Which pressure gives AuC6 (P6/mmm) the wanted volume per atom

The aim is to find the pressure at which AuC6 (P6/mmm) has a volume per atom of 10.490 Å³, to within 0.100 Å³. Calculations use PBEsol in VASP 6.6.1. The setting can take the values 0, 3, 6, 9 and 12 GPa, and runs at intermediate settings are not possible.

The search begins at 0 GPa, which gives 12.175 Å³. The current result is too high, and pressure lowers the volume per atom. The search accordingly continues with 6 GPa and obtains 10.757 Å³. The last step went the right way but not far enough, so we continue to 9 GPa. It gives 10.433 Å³. The result is close enough to 10.490 Å³, and no further runs are needed. Between the calculated points, 10.490 Å³ itself would fall at roughly 8.47 GPa.